Among 11 crystals that contain magnesium, I searched for the one whose volume per atom is 14.57 Å³, with a tolerance of 0.80 Å³. I calculated the volume per atom for each candidate in turn using PBE in VASP.

Before calculating anything, I listed the known mean atomic mass of every candidate.

<table>
<tr><th>candidate</th><th>mean atomic mass (u)</th></tr>
<tr><td>MgB2 (P4_2/nmc)</td><td>15.31</td></tr>
<tr><td>Mg2Se (F-43m)</td><td>42.53</td></tr>
<tr><td>MgZn2TeSe2 (I-4m2)</td><td>73.43</td></tr>
<tr><td>Mg2Te3O (I4/mmm)</td><td>74.57</td></tr>
<tr><td>Ba3MgCd (Pm-3m)</td><td>109.74</td></tr>
<tr><td>Mg2O3 (Cmcm)</td><td>19.32</td></tr>
<tr><td>MgCd2Te3 (R-3m)</td><td>105.32</td></tr>
<tr><td>MgSI (P-6m2)</td><td>61.09</td></tr>
<tr><td>MgSi3N (Pm-3m)</td><td>24.51</td></tr>
<tr><td>Mg3Sn2N2 (C2/m)</td><td>48.34</td></tr>
<tr><td>Mg2Ge3 (I4_132)</td><td>53.30</td></tr>
</table>

Earlier results for crystals that contain magnesium show that those with a higher mean atomic mass mostly have a larger volume per atom. I used this to guide my choice. For Mg2Ge3, the first candidate, I got a volume per atom of 28.76 Å³. The value was too high. I therefore picked Mg2O3, with a lower mean atomic mass of 19.32 u, and got 10.16 Å³. A straight line through the last two results puts the target at a mean atomic mass of about 27.38 u. Of the candidates left, MgSi3N (24.51 u) comes nearest, and it gave 14.36 Å³. That meets the target of 14.57 Å³ within the tolerance, so this is the crystal I wanted, found after three runs.